The task: among 11 crystals of space group P-6m2, find one whose elastic constant C44 is 161 GPa, within 6 GPa. We run MACE-MPA-0 in MACE for one crystal at a time. Here is the volume per atom of each candidate, as found in earlier calculations.

```json
[
  {"candidate": "TiTa8AlC6", "volume per atom (Å³)": 12.86},
  {"candidate": "LuSc2AlO6", "volume per atom (Å³)": 12.16},
  {"candidate": "TaMo3N4", "volume per atom (Å³)": 10.29},
  {"candidate": "Ni2Ir2SiGe", "volume per atom (Å³)": 12.65},
  {"candidate": "TaNbP2", "volume per atom (Å³)": 15.48},
  {"candidate": "TiCo6Mo", "volume per atom (Å³)": 11.65},
  {"candidate": "Ti4CrAlN2", "volume per atom (Å³)": 12.85},
  {"candidate": "TaNb2MoP4", "volume per atom (Å³)": 15.17},
  {"candidate": "CaMg4Ta", "volume per atom (Å³)": 24.02},
  {"candidate": "WMo2N3", "volume per atom (Å³)": 9.95},
  {"candidate": "Y2CuAgO4", "volume per atom (Å³)": 16.56}
]
```

Among crystals of space group P-6m2, a larger volume per atom mostly goes with a lower elastic constant C44, according to earlier results. That helps us pick the next candidate.

First up is WMo2N3, with an elastic constant C44 of 205 GPa. Too high. The next candidate should have a larger volume per atom. We choose Ni2Ir2SiGe, whose volume per atom is 12.65 Å³, and get 68 GPa. From the last two results, a straight line points to a volume per atom of roughly 10.82 Å³. We take TaMo3N4, with 10.29 Å³, as the closest. It gives 161 GPa. That is close enough to 161 GPa. This crystal is the one we wanted.